The task is to find a crystal with a maximum atomic spin moment of 4.08 μB among 12 crystals that contain palladium. A result within 0.09 μB counts. We run PBEsol in CP2K 2026.2, one candidate at a time.

Before we start, here is the density of states near the Fermi level of each candidate, taken from earlier calculations.

| candidate | structure | DOS within 0.2 eV of the Fermi level (states/eV per atom) |
|---|---|---|
| FeCo2Pd | C2/m | 0.996 |
| Ni2Pd | P-3m1 | 1.639 |
| Mn2Pd5Pt | P4/mmm | 1.000 |
| FePd | CsCl type | 1.395 |
| MnPd2Ge | Heusler | 0.483 |
| FePd | R-3m | 0.871 |
| MnFe2Ni2Pd | Cm | 0.693 |
| MnPd | P4/mmm | 0.359 |
| Fe2Pd | I4/mmm | 0.816 |
| Fe3Pd | Cu3Au type | 1.076 |
| CoPd | R-3m | 1.085 |
| MnPd | CsCl type | 0.510 |

For crystals that contain palladium, past results show a trend. When the density of states near the Fermi level is higher, the maximum atomic spin moment is mostly smaller. We let this guide the search.

The first candidate is Fe2Pd. Its maximum atomic spin moment comes out at 2.86 μB. With the result below the target, the search moved to MnPd (P4/mmm), whose density of states near the Fermi level is lower at 0.359 states/eV per atom, and obtained 4.24 μB. Draw a straight line through the last two results. It puts the target at a density of states near the Fermi level of about 0.412 states/eV per atom. Of the candidates left, MnPd2Ge comes nearest, at 0.483 states/eV per atom. It gives 4.11 μB. This crystal meets the target, 4.08 μB, and we stop after three runs.